### Search among crystals of space group I4/mmm for a prescribed effective hole mass

Target: an effective hole mass of 1.6 mₑ within 0.1 mₑ, among 10 crystals of space group I4/mmm. Each candidate was calculated individually with mBJ using VASP. The calculations used crystal structures that had been relaxed with r2SCAN. The band gap of each candidate, taken from earlier calculations, is listed below.

```json
[
  {"candidate": "Th2TeN2", "band gap (eV)": 2.254},
  {"candidate": "Sr2ZnP2", "band gap (eV)": 1.213},
  {"candidate": "Na2La2Si3O10", "band gap (eV)": 3.921},
  {"candidate": "Sr2SnO4", "band gap (eV)": 4.456},
  {"candidate": "Li2La2Si3O10", "band gap (eV)": 3.778},
  {"candidate": "Sc3Ga2N5", "band gap (eV)": 1.491},
  {"candidate": "Sr2Ca2As2O", "band gap (eV)": 1.854},
  {"candidate": "Zr2Pb3O7", "band gap (eV)": 3.105},
  {"candidate": "SiPb2O4", "band gap (eV)": 2.429},
  {"candidate": "Th2SeN2", "band gap (eV)": 2.644}
]
```

The choice of candidates relied on earlier results for crystals of space group I4/mmm, in which the effective hole mass is mostly larger where the band gap is larger.

Starting with Li2La2Si3O10, the effective hole mass comes out as 1.2 mₑ.

Since the value falls short of the target, Sr2SnO4 was taken next because of its larger band gap of 4.456 eV. The result is 1.6 mₑ.

With this result within the tolerance, the search is complete. It required two runs.